This experiment searches 11 crystals of four elements for a minimum direct gap of 5.285 eV, allowing 0.200 eV either way. Each candidate is calculated separately with CAM-B3LYP, using VASP 6.6.1. The geometries come from a prior relaxation with PBEsol, a method other than the one used for the properties. Known values of the mean atomic mass for the candidates are as follows.

| candidate | structure | mean atomic mass (u) |
|---|---|---|
| Mg3Be2Se4S | I-4m2 | 44 |
| KIn3P2Te2 | P-4m2 | 88 |
| Lu2NbVO8 | C2 | 52 |
| Be2Hg3Se4S | I-4m2 | 97 |
| Be2Cd3Se4S | I-4m2 | 70 |
| NaIn3P2Te2 | P-4m2 | 86 |
| Zn3Be2Se4S | I-4m2 | 56 |
| ScInAu2S4 | P222_1 | 85 |
| In3AgP2Te2 | P-4m2 | 96 |
| In3AuP2Te2 | P-4m2 | 107 |
| LiIn3P2Te2 | P-4m2 | 84 |

In earlier results for crystals of four elements, those with a higher mean atomic mass mostly had a smaller minimum direct gap. This trend is used to decide which candidate to try next.

Candidate 1 is KIn3P2Te2, giving 3.763 eV. Because the last result falls short of the target, Be2Cd3Se4S is taken next for its lower mean atomic mass of 70 u. Its result is 5.310 eV. This value satisfies the tolerance, and the search among the crystals stops with this one.